This page records a search for the biaxial strain in its plane that brings the effective hole mass of GeSb2Te2S2 (single layer) to 1.496 mₑ (tolerance 0.040 mₑ), using rVV10 in the unnamed code. I have -0.8, 0, +0.8 and +1.6 % to choose from when setting up runs, and nothing in between.

Starting at 0 %, I get 1.603 mₑ.

The result is too high. I made a second run at +1.6 % to find the direction, and it gives 1.472 mₑ.

This meets the target of 1.496 mₑ within the tolerance, and I stopped after two runs.

If I interpolate between runs, the setting for exactly 1.496 mₑ is about +1.307 %.